### Screening crystals that contain niobium by mean nearest-neighbour distance

Sought is a crystal among 12 crystals that contain niobium whose mean nearest-neighbour distance lies within 0.020 Å of 2.207 Å. Calculations use PET-MAD-S 1.6 in UPET, one candidate after another. The table gives the known mean atomic mass of the candidates:

| candidate | mean atomic mass (u) |
|---|---|
| KSrZrNbO6 (P4/nmm) | 40.68 |
| Hf4NbN5 (I4/mmm) | 87.69 |
| ZrNb5CN5 (P3m1) | 53.15 |
| Nb4AsP3 (P1) | 67.43 |
| Nb3GeSnC3 (Pm) | 63.26 |
| LuZrNbAl (Pmm2) | 96.52 |
| NbInSi2 (R3m) | 65.97 |
| HfNbN2 (C2) | 74.85 |
| Ti5NbO12 (C2/m) | 29.12 |
| TiNbMoSi6 (P2) | 45.03 |
| Ti2TaNbSi8 (Pm) | 49.52 |
| Hf2Ti3NbN6 (C2/m) | 56.46 |

Earlier results for crystals that contain niobium show that those with a higher mean atomic mass mostly have a larger mean nearest-neighbour distance. This guides the choice of the next candidate.

For Hf4NbN5, the first candidate, the calculation gives 2.228 Å. Too high. Next is HfNbN2, chosen for its lower mean atomic mass of 74.85 u, and it gives 2.193 Å. That matches the target of 2.207 Å, and the search stops after two runs.